# Finding the biaxial strain in the (11-20) plane that gives BN (wurtzite) the Poisson's ratio I want

Which biaxial strain in the (11-20) plane brings the Poisson's ratio of BN (wurtzite) to 0.1096, within 0.0020, can be answered with PBEsol calculations in Quantum ESPRESSO 7.5, and that is what was done here. Keep in mind that the available settings are limited to -1.6, -0.8, 0, +0.8 and +1.6 %.

The first run, at -1.6 %, gives 0.1386. The first run used the setting at the very end of the range, and its result was too high, so the search continued with the settings on the only side left, beginning with -0.8 %. It gave 0.1305. Drawing a straight line through the two most recent points puts the target near +1.26 %, so the next run is at +1.6 %, the closest setting available, and it yields 0.1057. Since the target falls between the values at -0.8 % and +1.6 %, +0.8 % was chosen as the next point, which yields 0.1142. No available setting hits the target. The neighbouring settings +0.8 % and +1.6 % bracket 0.1096, yet both miss it by more than the tolerance, with +1.6 % coming closest at 0.1057. Interpolating linearly between them puts the target at roughly +1.23 %.